This study searches for the biaxial strain in the (0001) plane that brings the density of CdHgTeSe (P3m1) to 6.54 g/cm³, to within 0.01 g/cm³, using TPSS calculations in VASP 6.6.1. Runs can be performed at -3, -2, -1 and 0 %, and at no settings in between.

The search begins at -3 %, with a result of 6.70 g/cm³. At this point the result is too high. It is known that stretching a crystal usually lowers its density. This points the search toward -1 %, where the value is 6.54 g/cm³. This is within the tolerance of the target, so the search ends here.